Here the pressure is varied until the mean nearest-neighbour distance of MgNi3O4 (Pm-3m) lies within 0.001 Å of 2.058 Å. Every run uses PBEsol and the program VASP. It should be borne in mind that the computations are limited to 0, 1.5, 3 and 6 GPa.

At 0 GPa the calculation gives 2.067 Å.

It is known that pressure usually brings the atoms closer together. With the present result too high, that points us towards 3 GPa, and the calculation there gives 2.058 Å.

This is within the tolerance, so the search stops here.